The question here is which of 13 crystals of space group P4mm that contain ruthenium has a Young's modulus of 160 GPa, to within 4 GPa. I calculated the Young's modulus of the candidates one after another with PET-OMat-S, using UPET. From earlier calculations, I compiled the formation energy of all candidates, as listed below.

| candidate | formation energy (eV/atom) |
|---|---|
| AlGaCo2Cu2Ru2 | -0.010 |
| Ta2CuRu | -0.103 |
| Cd3CoAgRu3 | 0.342 |
| Ti3Al3RhRu5 | -0.774 |
| TaAlRhRu | -0.671 |
| Al4CoRh2Ru | -0.863 |
| AlGaNiRu | -0.516 |
| AlGaNi2Cu2Ru2 | -0.132 |
| NiRuSi2 | -0.478 |
| NiIrRuGe | 0.035 |
| Ti2Al3RhRu4 | -0.784 |
| Ti2Al2Ni2CuRu | -0.501 |
| Ni3Pt2Ru3 | 0.018 |

Within crystals of space group P4mm that contain ruthenium, earlier calculations show that the Young's modulus mostly moves against the formation energy, such that a higher formation energy means a lower Young's modulus. The search followed this trend.

My first calculation was for Al4CoRh2Ru, giving 270 GPa. Since the result is above the target, the next candidate was AlGaNi2Cu2Ru2, with a higher formation energy of -0.132 eV/atom. This gave 158 GPa. This matches the target of 160 GPa within the tolerance, so the search ended here after two runs.